### Dependence of the density of Fe3Co2 (I4/mmm) on biaxial strain in the (001) plane, with a search for a set value

The aim is to find the biaxial strain in the (001) plane that brings the density of Fe3Co2 (I4/mmm) to 8.24 g/cm³ within 0.01 g/cm³, using PET-OMat-S calculations performed in UPET 0.3.1. The available runs are restricted to the settings 0, +0.75, +1.5 and +2.25 %.

Starting at +1.5 %, the calculation returns 8.12 g/cm³. The last value was too low. Because stretching a crystal usually lowers its density, the search continued at +0.75 %, where the value is 8.18 g/cm³.

From the last two runs, a linear estimate puts the target at approximately 0.00 %. The next run is therefore at 0 %, the nearest setting available, and gives 8.23 g/cm³. The result agrees with the target of 8.24 g/cm³ within the tolerance, so no further run is needed.

A record of all runs, in the sequence performed, is given in the table below.

```
strain (%),density (g/cm³)
1.5,8.12
0.75,8.18
0,8.23
```